This section determines the pressure at which ScS (rock salt) has a product of resistivity and mean free path of 8.53 ×10⁻¹⁶ Ω m², within 0.02 ×10⁻¹⁶ Ω m², using PW91 in Quantum ESPRESSO. At present, runs can be set up at 0, 2, 4 and 8 GPa only.

With the first setting, 0 GPa, the value is 8.75 ×10⁻¹⁶ Ω m². Because the opening run already used the outermost setting and came out too high, the search could move in one direction only. The next run used 4 GPa, with the result 8.53 ×10⁻¹⁶ Ω m². That is close enough to 8.53 ×10⁻¹⁶ Ω m², so the search stops after two runs.